Search for the biaxial strain in the (10-10) plane that gives MgZn2O3 (P3m1) a target mean nearest-neighbour distance

Target: a mean nearest-neighbour distance of 1.977 Å for MgZn2O3 (P3m1), within 0.001 Å, reached by adjusting the biaxial strain in the (10-10) plane. Each run is a PBEsol calculation in VASP. No settings other than -0.75, 0, +0.75 and +1.5 % are available for runs.

The first run is made at 0 %. Result: 1.973 Å. The value so far is too low. Since stretching a crystal usually moves its atoms apart, +0.75 % was run next. It gave 1.977 Å. This is close enough to the target. The search was completed in two runs.